Among 9 crystals with the bcc structure, I looked for one with an elastic constant C44 of 82.7 GPa, within 2.0 GPa, calculating one at a time with EAM in LAMMPS 22 Jul 2025.

From calculations done before, the mean nearest-neighbour distance of each candidate is as follows:

```json
[
  {"candidate": "Mg", "mean nearest-neighbour distance (Å)": 3.1131},
  {"candidate": "Ag", "mean nearest-neighbour distance (Å)": 2.8420},
  {"candidate": "Cu", "mean nearest-neighbour distance (Å)": 2.4856},
  {"candidate": "W", "mean nearest-neighbour distance (Å)": 2.7409},
  {"candidate": "Fe", "mean nearest-neighbour distance (Å)": 2.4820},
  {"candidate": "Pd", "mean nearest-neighbour distance (Å)": 2.7011},
  {"candidate": "Mo", "mean nearest-neighbour distance (Å)": 2.7281},
  {"candidate": "Ti", "mean nearest-neighbour distance (Å)": 2.8509},
  {"candidate": "Ta", "mean nearest-neighbour distance (Å)": 2.8601}
]
```

Among crystals with the bcc structure, a larger mean nearest-neighbour distance has mostly gone with a lower elastic constant C44 in earlier results. That steered which candidate I picked next.

The first candidate was Cu, and its elastic constant C44 came out as 87.9 GPa.

To bring the value down, I chose Pd, with a larger mean nearest-neighbour distance of 2.7011 Å, and it gave 83.7 GPa.

This one fits, and the search ended after two runs.